**Adjusting biaxial strain in the (0001) plane to reach a chosen volume per atom in In2CS (P3m1)**

Goal: a volume per atom of 20.63 Å³ (tolerance 0.05 Å³) for In2CS (P3m1), by adjusting the biaxial strain in the (0001) plane. Method: MACE-MPA-0 in MACE 0.3.16. Only the settings -1, 0, +1 and +2 % are open to me for calculations.

I started at +2 % and obtained 21.66 Å³.

So far the result is too high. It is known that stretching a crystal usually gives it more volume. On that basis I continued with +1 %, which gave 21.33 Å³.

The linear estimate from the two latest runs is -1.1 %. Taking the nearest setting, -1 %, I obtained 20.66 Å³.

The result lies within the tolerance of the target, so no further runs are needed.